Identifying which of the crystals that contain gold meets a set minimum direct gap

This search looked for a crystal among 10 crystals that contain gold whose minimum direct gap was 3.5 eV to within 0.1 eV. Each candidate was calculated separately with PBE0@PBE in GPAW. The geometries had been relaxed with a different method, PBEsol, prior to these calculations. Values of mean atomic mass, available in advance for all candidates, are listed here.

<table>
<tr><th>candidate</th><th>structure</th><th>mean atomic mass (u)</th></tr>
<tr><td>AuBiP2O7</td><td>C2</td><td>52.72</td></tr>
<tr><td>Au2O3</td><td>Fdd2</td><td>88.39</td></tr>
<tr><td>Li12Au4SO11</td><td>Amm2</td><td>38.54</td></tr>
<tr><td>AuCl</td><td>I4_1/amd</td><td>116.21</td></tr>
<tr><td>AuSbP2O7</td><td>C2</td><td>44.79</td></tr>
<tr><td>Ag2AuCl3</td><td>Cmcm</td><td>86.51</td></tr>
<tr><td>CsAuSe</td><td>Cmcm</td><td>136.28</td></tr>
<tr><td>CsAu</td><td>CsCl type</td><td>164.94</td></tr>
<tr><td>Ag2AuI3</td><td>Cmcm</td><td>132.24</td></tr>
<tr><td>Au2GeS3</td><td>Fdd2</td><td>93.79</td></tr>
</table>

Earlier results for crystals that contain gold showed that those with a higher mean atomic mass mostly had a smaller minimum direct gap. This guided the choice of candidates.

For the first candidate, Au2GeS3, the calculated minimum direct gap was 2.0 eV.

Being too low, the value called for a crystal with a lower mean atomic mass. Li12Au4SO11, at 38.54 u, was chosen and gave 3.7 eV.

A straight line through the last two results put the target at a mean atomic mass of about 45.04 u. Of the remaining candidates, AuSbP2O7 came nearest, with 44.79 u, and it gave 4.7 eV.

AuSbP2O7 went against the expected trend, moving the result away from the target. Since mean atomic mass did not account for this alone, the search continued. To bring the value down toward the target, Au2O3 was taken next for its higher mean atomic mass of 88.39 u. The result was 3.5 eV.

This crystal met the tolerance, and the search ended with it. In total, four runs were made.